Which of 12 crystals that contain antimony has a volume per atom of 26.47 Å³, within 0.80 Å³? To answer this, candidates are calculated one after another using MACE-MPA-0 in MACE 0.3.16.

The candidates, with their previously known mean atomic masses, are these:

<table>
<tr><th>candidate</th><th>mean atomic mass (u)</th></tr>
<tr><td>AlGaBSb3 (C222_1)</td><td>78.8</td></tr>
<tr><td>InAlSb2 (P-4m2)</td><td>96.3</td></tr>
<tr><td>Sr2GaSbO6 (P4/mmm)</td><td>46.3</td></tr>
<tr><td>In6SbAs4P (R3)</td><td>95.1</td></tr>
<tr><td>Ga5Sb4N (Imm2)</td><td>85.0</td></tr>
<tr><td>LaYSb2Te2 (P4mm)</td><td>121.1</td></tr>
<tr><td>Al2Ga2In4Sb3As5 (Amm2)</td><td>87.0</td></tr>
<tr><td>MgSiSb2 (R3m)</td><td>74.0</td></tr>
<tr><td>GaIn3Sb3P (Pmm2)</td><td>101.3</td></tr>
<tr><td>AlGa3Sb4 (Cm)</td><td>90.4</td></tr>
<tr><td>AlSb3P4 (Pmm2)</td><td>64.5</td></tr>
<tr><td>ScSbO4 (P-4m2)</td><td>38.5</td></tr>
</table>

Previous results show a tendency, within crystals that contain antimony, for a higher mean atomic mass to go with a larger volume per atom. This informs the order in which candidates are examined.

First to be calculated is Sr2GaSbO6, with a volume per atom of 12.89 Å³. The value falls short of the target, so the next candidate should have a higher mean atomic mass. In6SbAs4P, at 95.1 u, gives 30.04 Å³. Linear estimate from the last two results: mean atomic mass about 84.9 u. Closest remaining candidate: Ga5Sb4N, at 85.0 u. Result: 25.52 Å³. A straight line through the two most recent results gives an estimated mean atomic mass of 87.1 u for the target. Al2Ga2In4Sb3As5, whose mean atomic mass of 87.0 u is the nearest available, gives 28.77 Å³. On the basis of the search rule and the values obtained, the required mean atomic mass lies between 85.0 u and 87.0 u. None of the candidates not yet calculated has a mean atomic mass in this interval, and the search therefore stops here. The nearest value obtained was 25.52 Å³, for Ga5Sb4N.